## Screening crystals of space group P2_1 for a target minimum optical phonon frequency

Sought is the one among 8 crystals of space group P2_1 whose minimum optical phonon frequency equals 99.9 cm⁻¹ within 3.0 cm⁻¹. Each candidate is calculated in turn with MACE-MPA-0+D3(BJ) using MACE.

Known values of volume per atom, from earlier calculations, are collected in the table below for all candidates.

| candidate | volume per atom (Å³) |
|---|---|
| CaLiGeHO4 | 11.5 |
| YNbO4 | 12.2 |
| CaLiSnHO4 | 12.6 |
| Cd3Te3O10 | 14.8 |
| NiRuSi2 | 11.8 |
| CoIrSi2 | 11.8 |
| YTaO4 | 12.0 |
| Cd3S3O10 | 13.7 |

Since earlier results for crystals of space group P2_1 show a lower minimum optical phonon frequency mostly where the volume per atom is larger, the candidates are chosen with this in mind.

For NiRuSi2, the first candidate, the result is 130.2 cm⁻¹.

For CaLiSnHO4, chosen for its larger volume per atom of 12.6 Å³ after a result that was too high, the calculation gives 97.7 cm⁻¹.

That is close enough to 99.9 cm⁻¹, so the search stops after two runs.